Which of 10 crystals that contain oxygen has a band gap of 2.1 eV, within 0.1 eV? The band gap is calculated for one candidate at a time with WC in SIESTA 5.4.2. The table below summarises the formation energy for each candidate, taken from earlier calculations.

```
candidate,structure,formation energy (eV/atom)
LaTaPb2O6,P4/mmm,-2.12
PbZrO3,P4mm,-2.69
ZrTiO4,I4_1/a,-3.40
BaSr2Hf3O9,Cmmm,-3.65
Mg2GeSn5O8,Pm,-1.59
ZrTi2SnO8,I-4,-2.85
NaSc2AgO4,C2/m,-2.68
KSrTi2O6,P4/mmm,-3.03
RuWO4,Cmmm,-1.67
NaBiO2,R-3m,-1.38
```

The choice of candidates is guided by a trend seen in earlier results for crystals that contain oxygen: where the formation energy is higher, the band gap is mostly smaller.

Candidate 1 is BaSr2Hf3O9, giving 3.6 eV. Because the last result exceeds the target, PbZrO3 is taken next for its higher formation energy of -2.69 eV/atom. Its result is 2.2 eV. The deviation is within the tolerance. The crystal sought has therefore been found after two runs.